Target: a mean nearest-neighbour distance of 2.4157 Å for GaInP2 (P3m1), within 0.0020 Å. Setting varied: biaxial strain in the (0001) plane. Method: PBE+D3 in CP2K 2026.2. For this question, the choice is limited to -1.6, -0.8, 0, +0.8 and +1.6 %, since those are the only settings at which runs are possible.

Starting at 0 %, we obtain 2.4265 Å. The current value is too high, and stretching a crystal usually moves its atoms apart. This points to -0.8 % as the next setting. The run gives 2.4184 Å. The direction was right, but the step was too short. The next run, further on at -1.6 %, gives 2.4108 Å. No setting meets the tolerance. The target of 2.4157 Å lies between the results for -1.6 % and -0.8 %, which are neighbours among the available settings, but neither is close enough. The closest is -0.8 %, at 2.4184 Å. A straight line between the two results reaches the target at about -1.08 %.